Let us ask at what biaxial strain in the (001) plane the strain normal to the plane of AlGa3O6 (Cm) equals 0.639 %, allowing a tolerance of 0.100 %. The answer comes from calculations with PET-OMat-S, made in UPET. Only a discrete set of settings can be examined here, namely -1.6, -0.8, +0.8 and +1.6 %.

The search starts at +0.8 %, where the calculation gives -0.389 %. It helps here to recall that a crystal that is stretched in a plane usually gets thinner across it. The value obtained so far is too low, so the next run uses -0.8 %, on the side this indicates, and yields 0.432 %.

We moved the right way, though not far enough, and so continue to -1.6 %, which yields 0.912 %. Between the results for -1.6 % and -0.8 %, which are neighbours among the available settings, lies the target of 0.639 %. Neither result falls within the tolerance, so no setting satisfies the search. The nearer is -0.8 %, giving 0.432 %, and a straight line between the two results would reach the target at about -1.15 %.